Adjusting the thickness of a film with (010) faces until KCSN (Pbcm) has the wanted ionisation energy

I search for the thickness of a film with (010) faces that gives KCSN (Pbcm) an ionisation energy of 6.17 eV, within 0.01 eV. The runs use PBEsol in VASP. Keep in mind that the setup allows 6.6, 9.9, 13.1 and 16.4 Å and nothing else.

At 13.1 Å, the first run comes out at 5.96 eV. The value lies below the target. To find the direction, I add a run at 9.9 Å, which gives 5.97 eV.

Since the last step goes the right way without getting there, I try 6.6 Å, further on, and get 6.17 eV. It falls within the tolerance, which ends the search after three runs.